Using CP2K with PBE, I searched for the pressure at which the minimum direct gap of Hf3Si3N8 (C2) comes to 1.84 eV, within 0.01 eV. The geometries used here were relaxed with r2SCAN first. The runs are limited to the following settings: 0, 5, 10 and 20 GPa.

At 0 GPa the result is 1.88 eV. First run: an extreme setting, and the value is too high. There is nothing further out in that direction, so the search moves the other way. 5 GPa gives 1.84 eV. This one is inside the tolerance, and the search ends with two runs.